This entry documents a search for the share of S replaced by O at which Lu2S3 (R-3c) attains a maximum zone-centre vibration frequency of 585 cm⁻¹ (tolerance 8 cm⁻¹), using r2SCAN in the unnamed plane-wave code. The search is restricted to the computed settings, namely 0, 16.7, 66.7, 83.3 and 100 %.

The run at 83.3 %, the first of the series, gives 602 cm⁻¹.

The value is higher than required. A second run, at 66.7 %, is needed to see which way it changes, and it gives 562 cm⁻¹. Between the adjacent settings 66.7 % and 83.3 % the result passes 585 cm⁻¹, but neither setting gives a value within the tolerance. The best available is 83.3 %, which gives 602 cm⁻¹. Interpolating linearly between the two suggests that the target would be reached near 76 %.